This section determines the biaxial strain in the (001) plane at which the maximum zone-centre phonon frequency without LO shift of LiInTe2 (I-42d) equals 279.77 cm⁻¹ to within 2.00 cm⁻¹, using SevenNet-l3i5 calculations in SevenNet. Runs can be performed at 0, +1.5, +3 and +4.5 % and at no other settings.

Starting at 0 %, the calculation returns 310.83 cm⁻¹.

The search began at an extreme of the available settings. The value obtained there was too high, which leaves only settings on one side. Of these, +1.5 % is taken next and gives 295.40 cm⁻¹.

From a linear estimate based on the last two runs, the target lies at about +3.0 %. The next run is therefore made at +3 %, the nearest available setting, and gives 281.05 cm⁻¹.

Since this is within the tolerance, the search terminates here, having required three runs.